For MgZn4O5 (C2/m), we look for the thickness of a film with (100) faces that brings the mean nearest-neighbour distance to 1.9780 Å, within 0.0080 Å. Each setting is calculated with r2SCAN+D4, using the unnamed plane-wave code. The calculations are limited to 4.3, 8.7, 13 and 17.4 Å, and no other settings are possible.

Starting at 4.3 Å, the value comes out as 1.8698 Å. First run: extreme setting, value too low. Only the settings on one side remain, so 13 Å comes next. Result: 2.0002 Å. With the target between the values at 4.3 Å and 13 Å, the next calculation is at 8.7 Å. It gives 1.9742 Å. This is within the tolerance, so the search stops here.